# How to tune the lattice parameter b of Cu4BiAs3S4 (Pm) through the share of As replaced by P

Here we search for the share of As replaced by P that gives Cu4BiAs3S4 (Pm) a lattice parameter b of 3.8009 Å, to within 0.0050 Å. The calculations are done with PBEsol, using VASP 6.6.1. Before we look for an answer, keep in mind that calculations can only be run at a fixed set of settings, namely 0, 33.3, 66.7 and 100 %.

The search starts at 0 %, where the result is 3.8604 Å. A value that is too high at an extreme setting narrows the search a good deal: only the settings on one side are left. Following this, we move on to 66.7 %. The calculation gives 3.8038 Å. Because this is within the tolerance, the search is finished after two runs.